Calculations with HSE06@PBE in GPAW are used to find the pressure at which the band gap of Zn2SeS (R3m) equals 2.765 eV to within 0.009 eV. Prior to these calculations, all structures had been relaxed with PBEsol. Only 0, 1, 2 and 3 GPa are available as settings for the runs.

Run 1 at 1 GPa: 2.658 eV.

The result lies below the target. A second run at 2 GPa is made to find the direction and yields 2.716 eV.

Fitting a straight line to the last two results puts the target near 2.8 GPa. A run at 3 GPa, the nearest available setting, yields 2.770 eV.

This agrees with the target within tolerance, which ends the search.